Among 11 crystals that contain scandium we look for a crystal whose effective hole mass is 1.168 mₑ to within 0.060 mₑ. Each candidate is calculated separately with rev-vdW-DF2, using CP2K. All calculations used structures previously relaxed with PBEsol. Earlier calculations give the following values of band gap for the candidates.

```
candidate    structure  band gap (eV)
YSc2Ga2N5         Immm          0.857
Sc2InBN4          P2/m          0.313
MgScSe2I         I-4m2          1.568
CsScCl4       P4_2/nmc          4.571
Sc2AlGa2N5         R3m          0.728
YSc2AlN4            P1          0.383
YSc2InN4          P2/m          0.768
YScAlN3           P3m1          2.186
YSc2Al2N5         Immm          0.510
Sc2O3             C2/m          3.807
Y2ScAlGa4N8       C2/m          1.338
```

Earlier results for crystals that contain scandium show that those with a larger band gap mostly have a larger effective hole mass. This guides the choice of candidates.

First, YSc2AlN4 is calculated, with an effective hole mass of 0.598 mₑ. A candidate with a larger band gap should bring the value up. The next one is MgScSe2I, whose band gap is 1.568 eV, and it gives 1.206 mₑ. With a result this close to 1.168 mₑ, this crystal is the one looked for, and the search is complete.